# Screening crystals of space group R3m that contain selenium for a target refractive index

Which of 12 crystals of space group R3m that contain selenium has a refractive index of 2.508, within 0.010? The refractive index is calculated for one candidate at a time with r2SCAN in the unnamed code. For each candidate, earlier calculations provide the minimum direct gap:

```json
[
  {"candidate": "Mg2SeS", "minimum direct gap (eV)": 3.46},
  {"candidate": "Be3CdSeS3", "minimum direct gap (eV)": 1.46},
  {"candidate": "Zn4CdSe2S3", "minimum direct gap (eV)": 1.84},
  {"candidate": "Zn3Be2SeS4", "minimum direct gap (eV)": 2.69},
  {"candidate": "Zn2SeS", "minimum direct gap (eV)": 2.06},
  {"candidate": "Zn3Cd2SeS4", "minimum direct gap (eV)": 1.69},
  {"candidate": "Be4CdSe2S3", "minimum direct gap (eV)": 2.58},
  {"candidate": "ZnSe", "minimum direct gap (eV)": 1.90},
  {"candidate": "ZnBe3SeS3", "minimum direct gap (eV)": 3.31},
  {"candidate": "Zn3CdSe2S2", "minimum direct gap (eV)": 1.79},
  {"candidate": "Na3SbSeS3", "minimum direct gap (eV)": 2.15},
  {"candidate": "Mg4CdSe2S3", "minimum direct gap (eV)": 2.70}
]
```

For crystals of space group R3m that contain selenium, earlier results point to a trend: a larger minimum direct gap mostly comes with a lower refractive index. The choice of candidates follows it.

The first candidate is Zn3Be2SeS4, with a refractive index of 2.329. Since the result is too low, the next candidate has a smaller minimum direct gap. ZnSe, with 1.90 eV, gives 2.514. Since the result falls within the tolerance of the target, this crystal is the answer and the search ends.